Among 13 films with (11-20) faces that contain selenium, one is sought whose minimum direct gap equals 0.85 eV to within 0.06 eV. Calculations with PBEsol in the unnamed code are made for a single candidate at a time. The candidates and their mean nearest-neighbour distance, as obtained in earlier calculations, are tabulated below.

```
candidate           crystal structure    film  mean nearest-neighbour distance (Å)
ScInSe2(11-20)                    R3m   3.8 Å                                2.675
Zn4HgTe2Se3(11-20)                R3m   8.3 Å                                2.478
ZnCdSe2(11-20)                    R3m  10.3 Å                                2.460
Mg4Se3S(11-20)                  P-6m2   6.7 Å                                2.516
NaAuSe(11-20)                P6_3/mmc   4.4 Å                                2.565
Zn2Cd2SeS3(11-20)                 R3m   8.0 Å                                2.364
ZnHgTeSe(11-20)                  P3m1   8.5 Å                                2.524
SnPb4Se5(11-20)                  R-3m   8.6 Å                                2.827
Zn2BeSe2S(11-20)                 P3m1   5.7 Å                                2.234
ZnSe(11-20)                  wurtzite   8.0 Å                                2.386
CdPbSeS(11-20)                    R3m   4.2 Å                                2.568
Pb5Te2Se2S(11-20)                 R3m   6.6 Å                                2.798
Hg2TeSe(11-20)                   P3m1   4.5 Å                                2.603
```

Earlier results for films with (11-20) faces that contain selenium show that those with a larger mean nearest-neighbour distance mostly have a smaller minimum direct gap, and this guides the choice of candidates.

The search starts with ScInSe2(11-20), which gives 1.69 eV.

With the value above the target, a candidate with a larger mean nearest-neighbour distance is needed, and SnPb4Se5(11-20) (2.827 Å) gives 0.83 eV.

This crystal is therefore the one being looked for.